Setting share of Cu replaced by Pd to reach a chosen lattice parameter a in Zr3Cu4Si2 (P-62m)

At which share of Cu replaced by Pd does the lattice parameter a of Zr3Cu4Si2 (P-62m) reach 6.4112 Å, within 0.0200 Å? This is determined here through PBEsol calculations in VASP 6.6.1. Calculations are available only at the following settings: 0, 25, 50, 75 and 100 %.

Starting at 0 %, the value obtained is 6.2983 Å. An extreme setting was used for the first run, and the resulting value fell short of the target. The remaining settings all lie on one side of it. Of these, 50 % came next and gave 6.5296 Å. A linear estimate from the last two results places the target near 24 %. At 25 %, the closest setting available, the value is 6.3991 Å. The target is thereby reached within the tolerance, which ends the search after a total of three runs.